The task is to find the share of P replaced by Te at which the lattice parameter c of RuPSe (P2_1/c) reaches 5.98 Å, within 0.01 Å. PBEsol calculations in the unnamed code provide the answer. The available runs cover 0, 8.33, 12.5 and 25 % and no settings in between.

At 25 %, the first run yields 6.09 Å.

The search opens at the extreme end of the range, and the result there is too high. That leaves settings on one side only. We run 12.5 % next and obtain 6.04 Å.

That moves toward the target but falls short, so we continue to 0 % and get 5.98 Å.

The result lies within the tolerance, which ends the search after three runs.